**Dependence of the in-plane stress of Si4GeC3 (P-43m) on biaxial strain in the (001) plane**

At what biaxial strain in the (001) plane does the in-plane stress of Si4GeC3 (P-43m) reach 2.28 GPa within 0.50 GPa? Runs with HSE06 in the unnamed code settle this. Calculations are available only at -1.6, -0.8, +0.8 and +1.6 %, so the answer must be chosen from these settings.

At −1.6 %, the starting point, the result is −5.60 GPa. It is known that more stretching needs more tensile stress. The present value is too low, so the search moves to −0.8 % and obtains −2.73 GPa.

A linear estimate from the last two results puts the target at about +0.60 %, so the run is made at +0.8 %, the closest setting available, and gives 2.62 GPa. The target of 2.28 GPa is thereby reached within the tolerance, after three runs in total.